## A search among crystals that contain lithium for a given maximum zone-centre phonon frequency without LO shift

The search covers 11 crystals that contain lithium, with a maximum zone-centre phonon frequency without LO shift of 208.5 cm⁻¹, within 3.0 cm⁻¹, as the aim. One candidate at a time is calculated with PET-MAD-S 1.6 in UPET.

The following table gives, for each candidate, the volume per atom obtained in earlier calculations.

| candidate | volume per atom (Å³) |
|---|---|
| Li2CuBr3 (P-3m1) | 20.0 |
| LiBiBr6 (R-3) | 30.0 |
| Li3Au (Fm-3m) | 15.3 |
| CaLiMg2 (P4/mmm) | 25.9 |
| Li2ZnGeTe2Se2 (P1) | 26.5 |
| LiCu3Sn2 (P-3m1) | 17.9 |
| Li2MoGeS6 (R-3) | 17.6 |
| Li2MgCd (P6_3/mmc) | 21.0 |
| LiBeAs (P6_3/mmc) | 15.8 |
| LiLaGa3 (I-4m2) | 19.8 |
| LiCdPdSn (F-43m) | 17.5 |

Earlier results for crystals that contain lithium show that those with a larger volume per atom mostly have a lower maximum zone-centre phonon frequency without LO shift. The choice of candidate follows this rule.

The search starts with LiCu3Sn2, which gives 315.9 cm⁻¹. Too high. Moving to a larger volume per atom, the next candidate is Li2MgCd (21.0 Å³), which gives 375.4 cm⁻¹. The rule of thumb fails for Li2MgCd, whose result moved away from the target, so more than the volume per atom is at work. The search goes on. Since the result is too high, Li2ZnGeTe2Se2 is taken next, with its larger volume per atom of 26.5 Å³. It gives 358.3 cm⁻¹. Since the result lies above the target, the next candidate should have a larger volume per atom. The choice is LiBiBr6 (30.0 Å³), giving 207.7 cm⁻¹. With 207.7 cm⁻¹, LiBiBr6 meets the target of 208.5 cm⁻¹ after four runs.